Target: a formation energy of -1.4914 eV/atom ± 0.0100 eV/atom for ZrHf3S8 (P2/m). Setting varied: share of Hf replaced by Ti. Method: PBE+D3(BJ), run in VASP. Only the settings 0, 33.3, 66.7 and 100 % are available for runs.

At 100 % the first run gives -1.4532 eV/atom.

The value from the first run, taken at an end of the range, is too high. This leaves the settings on one side only, and 66.7 % comes next, giving -1.5232 eV/atom.

No setting meets the target. 66.7 % and 100 % are neighbours whose results bracket -1.4914 eV/atom, but neither lies within the tolerance. The closer is 66.7 %, with -1.5232 eV/atom. A straight line between the two reaches -1.4914 eV/atom at about 82 %.